Sought: one of 13 crystals that contain magnesium with a band gap of 0.4 eV, within 0.1 eV. Candidates are calculated one at a time with PBEsol in GPAW. All calculations used structures relaxed earlier with r2SCAN.

Each candidate is listed with its known mean atomic mass:

| candidate | structure | mean atomic mass (u) |
|---|---|---|
| MgSnB2O6 | R-3 | 26.1 |
| Mg3ZnTe4 | Cmmm | 81.1 |
| MgTe | rock salt | 76.0 |
| Mg3ZnO4 | P-43m | 25.3 |
| MgS | wurtzite | 28.2 |
| Mg3Te2Se | C222 | 67.8 |
| MgBe4Au3 | R3 | 81.4 |
| Mg4Te3Se | P-43m | 69.9 |
| MgSiP2 | I-42d | 28.6 |
| MgSiSb2O8 | Amm2 | 35.3 |
| MgZn2S3 | Imm2 | 41.9 |
| Mg2ZnCdHg2Te6 | Pmm2 | 116.1 |
| MgCd2O3 | P3m1 | 49.5 |

For crystals that contain magnesium, earlier results link a higher mean atomic mass to a smaller band gap in most cases. The choice follows this rule.

For MgBe4Au3, the first candidate, the band gap is 0.0 eV. The value lies below the target, so Mg4Te3Se is chosen for its lower mean atomic mass, 69.9 u. It yields 2.0 eV. Drawing a straight line through the two most recent results points to a mean atomic mass of roughly 79.1 u. Among the candidates left, Mg3ZnTe4 lies closest, at 81.1 u, and its calculation returned 0.4 eV. That is close enough to the target, and this crystal is the one looked for.